Matching a wanted band gap across crystals of space group P2_1/c

The search covers 12 crystals of space group P2_1/c and looks for a band gap of 2.95 eV, allowing 0.10 eV. Candidates are calculated singly with HSE06@PBE, using GPAW 26.7.0. Structural relaxation was carried out earlier with r2SCAN, and the relaxed structures served as input for these calculations. The following table lists the known mean atomic mass of each candidate.

\begin{tabular}{lr}
\hline
candidate & mean atomic mass (u) \\
\hline
CaBiO3 & 59.4 \\
BaZrAl2O6 & 37.9 \\
AuTeI & 150.5 \\
ZrGeO4 & 38.0 \\
RbBS3 & 38.5 \\
HfSe2 & 112.1 \\
K2SnBr6 & 75.1 \\
Na2Zn2O3 & 32.1 \\
SrSnS2 & 67.6 \\
K2SnCl6 & 45.5 \\
RbInBr4 & 86.7 \\
SiGeO4 & 27.5 \\
\hline
\end{tabular}

In earlier results for crystals of space group P2_1/c, crystals whose mean atomic mass is higher mostly have a band gap that is smaller, which serves as a guide for the selection.

The search starts with ZrGeO4, and the calculation gives 4.40 eV.

This is too high, so the next candidate should have a higher mean atomic mass. The choice is K2SnBr6, whose mean atomic mass is 75.1 u, and it gives 2.86 eV.

This crystal satisfies the target within the tolerance, which ends the search after two runs.